Among 8 crystals of space group R3m that contain nitrogen, a crystal with a minimum optical phonon frequency of 117 cm⁻¹ is sought, with a tolerance of 2 cm⁻¹. Each candidate is calculated in turn, using PET-MAD-S 1.6 in UPET 0.3.1. The candidates and their known mean atomic masses are listed below.

| candidate | mean atomic mass (u) |
|---|---|
| GaIn6As5N2 | 82.9 |
| InBAsN | 53.6 |
| ZrNb4C2N3 | 52.9 |
| HfNb4C2N3 | 61.6 |
| HfTi3CN3 | 47.0 |
| GaAlN2 | 31.2 |
| TiNb4C2N3 | 48.6 |
| Ti3V2CN4 | 31.4 |

Among crystals of space group R3m that contain nitrogen, a higher mean atomic mass mostly goes with a lower minimum optical phonon frequency, as earlier results show. The search uses this to choose the next candidate.

1. The first candidate is ZrNb4C2N3. Its minimum optical phonon frequency comes out as 88 cm⁻¹.
2. Being below the target, this calls for a candidate with a lower mean atomic mass. HfTi3CN3, at 47.0 u, gives 114 cm⁻¹.
3. A result that is too low calls for a lower mean atomic mass. The candidate Ti3V2CN4 has 31.4 u. It yields 130 cm⁻¹.

The search closes here without a result. The rule that guided it, applied to the values obtained, calls for a mean atomic mass from 31.4 u to 47.0 u. No untried candidate lies in that range. Of the crystals computed, HfTi3CN3 came closest, with 114 cm⁻¹.